For Ba2ZrNbO6 (P4/mmm), the strain along [100] under uniaxial stress giving a transverse strain of 0.5 %, to within 0.1 %, was sought through a series of calculations with PBE in the unnamed plane-wave code. The runs were restricted to the following settings: -2, -1, +1 and +2 %.

The first run, at −1 %, gave 0.2 %. It was known that a crystal that is stretched in one direction usually shrinks across it. As the value was too low, −2 % was chosen next, and it gave 0.5 %. With 0.5 % at −2 %, the target of 0.5 % was met after two runs.